**Finding the right biaxial strain in the (11-20) plane for a target mean nearest-neighbour distance of InTlS2 (P6_3/mmc)**

Using PBEsol in GPAW 26.7.0, we search for the biaxial strain in the (11-20) plane that gives InTlS2 (P6_3/mmc) a mean nearest-neighbour distance of 2.7389 Å, within a tolerance of 0.0010 Å. Keep in mind that the runs are limited to -1, 0, +1 and +2 %.

Starting at 0 %, we obtain 2.7606 Å.
So far the result is too high. We know that stretching a crystal usually moves its atoms apart. That points us to −1 %, and this run gives 2.7394 Å.
This is within the tolerance, and no further runs are needed.